# Selection of crystals that contain vanadium by bulk modulus

Which of 12 crystals that contain vanadium has a bulk modulus of 249.4 GPa, within 10.0 GPa? The bulk modulus is calculated for one candidate at a time with PET-OMat-S in UPET 0.3.1.

Earlier calculations give the formation energy of each candidate. They are listed below.

\begin{tabular}{lrr}
\hline
candidate & structure & formation energy (eV/atom) \\
\hline
HfTi2VN4 & P2/m & -1.57 \\
Ta3V2CrC6 & C2/m & -0.42 \\
V4MoAs4C & P3m1 & -0.30 \\
VCu3SeS3 & R3m & -0.59 \\
V3MnFe4Co4Si4 & P-43m & -0.46 \\
Ti2TaVSi4Ge4 & C222 & -0.39 \\
VInSnC & P3m1 & 0.68 \\
TiVN2 & P-3m1 & -1.40 \\
Ta4VC5 & Immm & -0.59 \\
TiNbVN3 & P-6m2 & -1.26 \\
HfTiVN3 & I4mm & -1.53 \\
ZrHf2V & Imm2 & 0.14 \\
\hline
\end{tabular}

The choice is guided by earlier results for crystals that contain vanadium. In these, a higher formation energy mostly comes with a lower bulk modulus.

First candidate: V3MnFe4Co4Si4, with a bulk modulus of 224.5 GPa.

Below the target. The search turns to VCu3SeS3, whose formation energy is −0.59 eV/atom, a lower value. Its result is 42.1 GPa.

The run for VCu3SeS3 went the wrong way. The formation energy evidently does not settle the outcome by itself. A lower formation energy should raise the result. Candidate HfTi2VN4 (−1.57 eV/atom) gives 259.4 GPa.

This crystal is the one sought. The search ends.